For Mg2CdHgTe4 (P3m1), the thickness of a film with (11-20) faces is varied until the electron affinity comes to 3.201 eV, within 0.030 eV. The calculations use vdW-DF2 in SIESTA. The crystal structures had been relaxed beforehand with HSE06. Calculations are limited to 4.6, 6.9, 9.2 and 11.4 Å.

Starting at 9.2 Å gives 3.738 eV. Too high. To find the direction, a second run follows at 6.9 Å, giving 3.562 eV. Not yet far enough. The search continues to 4.6 Å, where the result is 3.209 eV. That meets the target of 3.201 eV. Search complete.